At which thickness of a film with (110) faces does AlAs (zinc blende) have an electron affinity of 4.51 eV, within 0.03 eV? To be answered by PBEsol calculations in GPAW 26.7.0. Runs are available only at 6, 10, 14.1 and 18.1 Å.

First run at 14.1 Å gives 4.61 eV. Value too high. Probe at 18.1 Å to find the direction: 4.50 eV. This is within the tolerance around the target of 4.51 eV, so the search ends here after two runs.